This search looks for the biaxial strain in the (001) plane that gives Al2Ga2BiAs3 (Pm) a volume per atom of 26.62 Å³, to within 0.09 Å³. Each run is a PET-OMat-S calculation in UPET. The possible settings are -1.5, 0, +1.5 and +3 %. Values between them were not calculated.

The first run, at 0 %, gives 26.05 Å³. So far the value was too low. The search moved to +3 % because stretching a crystal usually gives it more volume. This run gave 27.28 Å³. A straight line through the last two runs reaches the target at about +1.4 %. The nearest available setting is +1.5 %. It gives 26.65 Å³. The result lies within the tolerance. No further runs were needed.

The following table summarizes the runs. Their order is the order in which they were made.

<table>
<tr><th>strain (%)</th><th>volume per atom (Å³)</th></tr>
<tr><td>0</td><td>26.05</td></tr>
<tr><td>3</td><td>27.28</td></tr>
<tr><td>1.5</td><td>26.65</td></tr>
</table>